Search among crystals that contain zirconium for a given formation energy

For 12 crystals that contain zirconium, the aim is to find one with a formation energy of -3.71 eV/atom (tolerance 0.10 eV/atom). The formation energy was obtained one candidate at a time, using r2SCAN in VASP. Values of mean nearest-neighbour distance known from earlier calculations are listed below for each candidate:

```
candidate            mean nearest-neighbour distance (Å)
Zr2HfTiO8 (I-4)                                   1.9732
ZrTa (P-3m1)                                      3.0035
KLaZrTiO6 (I-4)                                   2.1094
ZrTiMo2Si8 (Pm)                                   2.4949
ZrTa5C6 (P-3m1)                                   2.2405
ZrZnSi (P-62m)                                    2.5749
ZrSO (half-Heusler)                               2.4931
Zr3VRuMoSi3 (Pm)                                  2.5992
ZrHfTi2N4 (P2/m)                                  2.1549
Zr2InN (P6_3/mmc)                                 2.4869
ZrHfTaSi (Pm)                                     2.6852
KZr2BiO6 (P4/mmm)                                 2.2244
```

Earlier results for crystals that contain zirconium indicate that those with a larger mean nearest-neighbour distance mostly have a higher formation energy, and the choice was guided by this.

A first calculation for ZrHfTi2N4 yields -1.95 eV/atom. Too high a value is obtained, so the search moves to a smaller mean nearest-neighbour distance. Zr2HfTiO8, at 1.9732 Å, gives -3.70 eV/atom. With the target of -3.71 eV/atom matched within tolerance, the search ends at this crystal after two runs.